Finding a crystal with a wanted elastic constant C11 among crystals that contain silver

There are 12 crystals that contain silver to choose from, and the one wanted has an elastic constant C11 of 52.33 GPa, to within 5.00 GPa. Its elastic constant C11 is found by calculations with LDA in VASP, done for one candidate after another. From previous calculations, the volume per atom is known for all of the candidates. These values are collected in the table.

```
candidate              volume per atom (Å³)
Ag2Se (Pn-3m)                          28.0
LiAg7 (Fm-3m)                          15.8
InAgAuPd (F-43m)                       16.5
Ag2O (Pn-3m)                           16.6
Ni2AgSn (Heusler)                      13.7
HfAg3C (Pm-3m)                         15.4
AlAgGe (half-Heusler)                  18.7
AgF (rock salt)                        13.7
Ag2S (Pn-3m)                           24.3
AgPN2 (I-42d)                          10.6
AgInTe2 (I-42d)                        32.0
Li2AgPd (Heusler)                      12.9
```

Earlier results for crystals that contain silver show that those with a larger volume per atom mostly have a lower value of the elastic constant C11. This was used to guide the choice of candidates.

1. For the first candidate, LiAg7, the calculated elastic constant C11 is 147.28 GPa.
2. The value is too high. The next choice is therefore Ag2Se, which has a larger volume per atom of 28.0 Å³, and its result is 50.30 GPa.

Since this lies within the tolerance, this crystal is the one being searched for.